Let us ask at what pressure the volume per atom of Ca (fcc) equals 40.1 Å³, allowing a tolerance of 0.6 Å³. The answer comes from calculations with PBE, made in CP2K. Only a discrete set of settings can be examined here, namely 0, 2, 4 and 8 GPa.

The search starts at 0 GPa, where the calculation gives 44.4 Å³.

It helps here to recall that pressure lowers the volume per atom. The value obtained so far is too high, so the next run uses 4 GPa, on the side this indicates, and yields 37.2 Å³.

By a linear estimate from the two latest runs the target lies at about 2.4 GPa, so the next run is made at 2 GPa, the nearest setting available. It gives 40.2 Å³.

This is close enough to the target, and no further run is needed.

Taken together, the runs just described form the sequence shown in the table below.

| pressure (GPa) | volume per atom (Å³) |
|---|---|
| 0 | 44.4 |
| 4 | 37.2 |
| 2 | 40.2 |